The question is which of 9 crystals of space group Pmn2_1 that contain boron reaches a density of states near the Fermi level of 0.507 states/eV per atom within 0.010 states/eV per atom. Each candidate gets its own PBE calculation in GPAW. Below are the candidates with their known mean atomic mass.

| candidate | mean atomic mass (u) |
|---|---|
| NiAuB | 88.82 |
| ScNbB2 | 39.87 |
| ZnNiB | 44.96 |
| CoNiB2 | 34.81 |
| CrFeBP | 37.41 |
| FeCoB2 | 34.10 |
| NiPdB | 58.64 |
| MnCoB2 | 33.87 |
| TiNbB2 | 40.60 |

I rely on a trend seen in earlier results for crystals of space group Pmn2_1 that contain boron: those with a higher mean atomic mass mostly have a lower density of states near the Fermi level. The first candidate is CoNiB2, and its density of states near the Fermi level comes out as 0.466 states/eV per atom. To bring the value up I go to a lower mean atomic mass: MnCoB2 at 33.87 u gives 0.511 states/eV per atom. That matches the target of 0.507 states/eV per atom, so the search ends here after two runs.